# Biaxial strain in the (001) plane required for a target density in LaPd2P2 (I4/mmm)

The question is which biaxial strain in the (001) plane brings the density of LaPd2P2 (I4/mmm) to 7.76 g/cm³, within 0.02 g/cm³. Calculations with r2SCAN in VASP 6.6.1 answer it. The available settings are limited to 0, +1.2, +2.4 and +3.6 %.

At 0 % the result is 7.79 g/cm³. The last result was too high. Given that stretching a crystal usually lowers its density, +2.4 % is chosen next. It yields 7.61 g/cm³.

Since the target falls between the results at 0 % and +2.4 %, the next run is at +1.2 %. It gives 7.70 g/cm³. The search stops with no accepted setting. The results for 0 % and +1.2 %, which are neighbouring settings, enclose the target of 7.76 g/cm³, but both miss the tolerance. 0 % gives the nearest value, 7.79 g/cm³. A linear estimate places the target near +0.4 %.